Which of 10 crystals that contain silicon reaches an effective electron mass of 0.401 mₑ, within 0.010 mₑ? To answer this, the effective electron mass is calculated with BEEF-vdW in VASP 6.6.1, one candidate after another.

Earlier calculations have already provided the band gap for every candidate, and these values are collected below.

```
candidate    structure  band gap (eV)
HfSiS4        I4_1/amd           1.75
MgBeSi2As4         I-4           1.25
MgAg2SiSe4       I-42m           0.73
Y2Si2S7           C2/m           1.55
Sr2SiGeO6       P4/mmm           0.76
Sr2SiO4         I4/mmm           4.20
Sr2SiGeO6         Pmma           0.60
MgCu2SiSe4       I-42m           0.72
MgCuAgSiSe4        I-4           0.67
Y2Si2Se7          C2/m           0.47
```

For crystals that contain silicon, earlier results indicate that a larger band gap mostly comes with a larger effective electron mass. This relation is used to direct the search.

Starting with MgCuAgSiSe4, the calculation gives an effective electron mass of 0.120 mₑ. The result is too low, so a candidate with a larger band gap is needed, and Sr2SiO4, at 4.20 eV, gives 0.395 mₑ. This crystal thus meets the target of 0.401 mₑ, which concludes the search.